The question here is what strain along [100] under uniaxial stress brings the mean nearest-neighbour distance of Si2N2O (Cmc2_1) to 1.665 Å, to within 0.001 Å. Calculations with LDA in VASP 6.6.1 answer it. The runs are limited to the following settings: -2, -1, 0, +1 and +2 %.

Starting at 0 % gives 1.662 Å.

The value so far is too low. Since stretching a crystal usually moves its atoms apart, the next run goes to +1 %, which gives 1.665 Å. That is within the tolerance, so the search stops here.